**Finding the share of In replaced by Ag that gives GaInS2 (I4/mcm) a chosen mean nearest-neighbour distance**

This section asks what share of In replaced by Ag brings the mean nearest-neighbour distance of GaInS2 (I4/mcm) to 2.400 Å. A tolerance of 0.003 Å applies, and the calculations use PBEsol in VASP. Runs can be carried out at 0, 25, 50, 75 and 100 %, and at no other setting.

At 50 %, the first calculation gives 2.418 Å. The result lies above the target. A single run gives no direction, so the next run is at 25 %. This yields 2.427 Å. Since the last step went the wrong way, 75 % is tried instead. It gives 2.402 Å. This result is within the tolerance. No further run is needed.